Which of 11 point defects in crystals that contain selenium has a change in volume per atom of 0.363 %, within 0.090 %? We calculated the change in volume per atom one candidate at a time with PBE+D3(BJ) in the unnamed plane-wave code.

From earlier calculations, the candidates have the following values of distance to the site's neighbours.

```
candidate    crystal structure                                            defect  mean distance to neighbours (Å)
In4Te2SeS                 P3m1  12.5% Bi, −3% biaxial strain in the (0001) plane                           2.9254
Se                      P3_221                                          5.56% Sb                           2.6621
In4Se3S                   P3m1                        Bi-doped, cell of 32 atoms                           2.9190
Mo4TeSe4S3                  Pm                         P-doped, cell of 24 atoms                           2.4169
Ti4Te3Se3S2               P3m1                        As-doped, cell of 36 atoms                           2.7037
Mo4SeS7                   P3m1                        Fe-doped, cell of 48 atoms                           2.3760
Sn4Se3S5                    Pm                                          12.5% Nb                           2.5416
Ti2VSe2S4                 P3m1                        Cl-doped, cell of 36 atoms                           2.4849
Sb2Se3                    Pnma                         P-doped, cell of 40 atoms                           2.5589
W4Te3Se5                    Cm                        Sb-doped, cell of 24 atoms                           2.7281
Hf2SeS3                   P3m1                         P-doped, cell of 24 atoms                           2.5351
```

Among point defects in crystals that contain selenium, a larger distance to the site's neighbours has mostly gone with a larger change in volume per atom in earlier results, and this guides which candidate to try.

The search began with P-doped Hf2SeS3, with a result of −1.266 %.

Too low, so a larger distance to the site's neighbours was needed next. Bi-doped In4Se3S, with a distance to the site's neighbours of 2.9190 Å, yields 1.261 %.

A linear estimate from the last two results points to a distance to the site's neighbours of about 2.7826 Å. Among those left, Sb-doped W4Te3Se5 (2.7281 Å) is closest, with a result of 0.278 %.

The target, 0.363 %, is thus matched within the tolerance, and the search ends with this crystal after three runs.